Finding the share of Ni replaced by Pt that gives Ni6Si5Ge (Pm) a set density of states near the Fermi level

Goal: a density of states near the Fermi level of 0.191 states/eV per atom ± 0.005 states/eV per atom for Ni6Si5Ge (Pm), by varying the share of Ni replaced by Pt. Calculations: PBE, VASP. Runs can be made at 0, 33.3, 66.7, 83.3 and 100 % only.

The run at 0 % comes out at 0.298 states/eV per atom. Since the first run, at an end setting, already gave a value that is too high, only one side is left. Next: 33.3 %, giving 0.289 states/eV per atom. The trend is right but too small, so 66.7 % follows and gives 0.257 states/eV per atom. Not far enough yet. Further on, at 83.3 %, the result is 0.236 states/eV per atom. Going on in the same direction, the run at 100 % gives 0.194 states/eV per atom. This matches 0.191 states/eV per atom within the tolerance. The search ends after five runs.